Finding the share of Br replaced by Cl that gives LiBr (rock salt) a chosen density

Using VASP with PBEsol, we search for the share of Br replaced by Cl giving LiBr (rock salt) a density of 2.61 g/cm³, within 0.07 g/cm³. We can run at 0, 25, 50, 75 and 100 % only.

A first run at 0 % returns 3.64 g/cm³. Because the first run already sat at one end of the range and came out too high, the search can only move to one side. With 50 %, the result is 2.97 g/cm³. Linearly, the last two runs point to about 77 %. Running at 75 %, the nearest available, yields 2.59 g/cm³. The target of 2.61 g/cm³ is thus met within the tolerance after three runs.